### Choice of the biaxial strain in the (001) plane for a given band gap of Zr3Hf2O10 (I4/mmm)

The aim is to find the biaxial strain in the (001) plane at which Zr3Hf2O10 (I4/mmm) has a band gap of 3.329 eV, to within 0.006 eV. Calculations use PBE in VASP. Runs are possible only at -1.5, -1, -0.5 and 0 %.

First run: 0 %, giving 3.370 eV. The first run used a setting at one end of the range. Its result was too high. Only settings on one side remain, so the next run uses -0.5 %. It gives 3.333 eV. This is within the tolerance, so the search ends.